**A search among films that contain oxygen for a chosen ionisation energy**

Among 13 films that contain oxygen, which one has an ionisation energy of 5.40 eV to within 0.10 eV? We calculate the ionisation energy with PBEsol in Quantum ESPRESSO, taking one candidate at a time.

For each candidate, the mean nearest-neighbour distance is already known from earlier calculations, and we list it below.

| candidate | crystal structure | film | mean nearest-neighbour distance (Å) |
|---|---|---|---|
| ZnSb2O6(100) | P4_2/mnm | 4.7 Å | 1.93 |
| LaCO(010) | C2/m | 4.0 Å | 1.90 |
| Ti4SeO7(100) | – | 12 Å, Se at the surface | 1.88 |
| LaGaO3(11-20) | R-3c | 8.3 Å | 2.02 |
| GaInCu2O4(10-10) | P-3m1 | 13.6 Å | 1.89 |
| Y2Si2O7(110) | C2/m | 16.1 Å | 1.74 |
| HfMoO5(100) | Pmn2_1 | 5.7 Å | 1.83 |
| LaYV2O8(100) | I-4m2 | 10.9 Å | 1.81 |
| Ba3In2O6(101) | I4/mmm | 12.4 Å | 2.24 |
| BaBiBrO2(100) | I4mm | 8.1 Å | 2.45 |
| Ba2ZrO4(001) | I4/mmm | 20.2 Å | 2.26 |
| MgTiO3(0001) | R-3 | 4.6 Å | 1.90 |
| In2O3(110) | C2/m | 12.7 Å | 2.05 |

Earlier results for films that contain oxygen show that those with a larger mean nearest-neighbour distance mostly have a lower ionisation energy. We use this to guide the choice among the candidates.

The first candidate is HfMoO5(100). Its ionisation energy is 6.87 eV. Since the value is too high, we choose In2O3(110), which has a larger mean nearest-neighbour distance of 2.05 Å. The calculation yields 6.02 eV. From a straight line through the two latest results, the target should be near a mean nearest-neighbour distance of 2.21 Å. The nearest candidate left is Ba3In2O6(101), at 2.24 Å, with a result of 4.51 eV. The search ends here without a match. Taken together, the results so far and the rule that guided the search place the wanted crystal at a mean nearest-neighbour distance between 2.05 Å and 2.24 Å. However, none of the candidates still untried falls in that interval. The nearest result came from In2O3(110), with 6.02 eV.